The question is which of 14 crystals of the Cu3Au type has a maximum lasting d-shell moment of 4.08 μB, within 0.10 μB. I calculated the maximum lasting d-shell moment one candidate at a time with PBEsol+DMFT in w2dynamics. I took the crystal structures from an earlier relaxation with PBEsol and did not relax them again. The calculations assume a paramagnet at 600 K. For each candidate, the maximum instantaneous d-shell moment is known from earlier calculations and is shown below.

| candidate | max. instantaneous moment of a d shell (μB) |
|---|---|
| Ni3Ge | 1.00 |
| Co3Pt | 1.67 |
| Fe3Sn | 2.30 |
| MnIr3 | 2.60 |
| Mn3Ga | 2.60 |
| FeNi3 | 2.74 |
| Mn3Pt | 2.47 |
| CrPd3 | 4.26 |
| TaFe3 | 1.89 |
| NbFe3 | 1.91 |
| AlNi3 | 1.00 |
| MnNi3 | 3.54 |
| Co3Rh | 1.64 |
| TiCo3 | 1.62 |

Earlier results for crystals of the Cu3Au type suggest that the maximum lasting d-shell moment is mostly larger when the maximum instantaneous d-shell moment is larger. That guided my choice.

First I calculated Co3Pt and got 0.90 μB. The value is too low, so CrPd3 is tried next for its larger maximum instantaneous d-shell moment of 4.26 μB. It gives 4.14 μB. This is the one, and the search ends here.